For Si2Ge3C (P3m1), we vary the biaxial strain in the (11-20) plane until the density matches 4.382 g/cm³ to within 0.010 g/cm³, calculated with PBEsol in GPAW. Runs can be carried out only at -1, 0, +1 and +2 %, with no intermediate settings.

The first run, at +1 %, gives 4.285 g/cm³.

0 % is chosen next because the value is too low and stretching a crystal usually lowers its density. This run gives 4.346 g/cm³.

The last two results, joined by a straight line, meet the target at roughly -0.6 %. At -1 %, the nearest setting, the calculation yields 4.405 g/cm³.

Between the neighbouring settings -1 % and 0 %, the results enclose the target of 4.382 g/cm³ without either falling inside the tolerance. The best available value is 4.405 g/cm³, obtained with -1 %. Interpolating linearly, the target would be reached at about -0.6 %.